# Which biaxial strain in the (0001) plane sets the volume per atom of Cu (hcp) to a given value

The aim is the biaxial strain in the (0001) plane at which Cu (hcp) has a volume per atom of 11.04 Å³ (tolerance 0.03 Å³). Runs were done with LDA in GPAW. There are no runs outside -2, -1, 0, +1 and +2 %, so intermediate settings cannot be checked.

A first run at 0 % yields 10.98 Å³. Current result: too low. Stretching a crystal usually gives it more volume, so the correction points one way, and +2 % is the next run. It gives 11.25 Å³.

The target is bracketed by 0 % and +2 %. At +1 %, between the two, the result is 11.12 Å³. No setting hits the target. 0 % and +1 % are neighbours and bracket 11.04 Å³, but neither result is within the tolerance. The closest is 0 %, at 10.98 Å³. Linear interpolation between the two puts the target at about +0.4 %.